For Zr8Mo4CN3 (P-3m1), we look for the pressure that brings the volume per atom to 15.22 Å³, allowing a tolerance of 0.06 Å³. Each run is a PET-OMAD-S calculation in UPET 0.3.1. Calculations can be run only at the settings 0, 4, 8 and 16 GPa.

Our starting point is 0 GPa. There the result is 15.60 Å³. The result is too high. Physics helps with the next choice here: pressure lowers the volume per atom. Following this, we move to 4 GPa, which gives 15.24 Å³. With this, the target of 15.22 Å³ is met within the tolerance, and we stop.